We want to know at which share of In replaced by Ga the shear modulus of InP (zinc blende) reaches 53 GPa, within 1 GPa. We answer this with PBEsol calculations in VASP. Runs are available at 0, 25, 50, 75 and 100 % and at no other settings.

A first calculation at 25 % returns 36 GPa. Since the result is below the target and one run gives no direction, we add a run at 75 %, which yields 46 GPa. The change was in the right direction but too small. Going further, to 100 %, gives 53 GPa. The target is reached at 100 %, where the result is 53 GPa. In total the search needed three runs.

For reference, the runs are listed below in the order in which they were made.

| share replaced (%) | shear modulus (GPa) |
|---|---|
| 25 | 36 |
| 75 | 46 |
| 100 | 53 |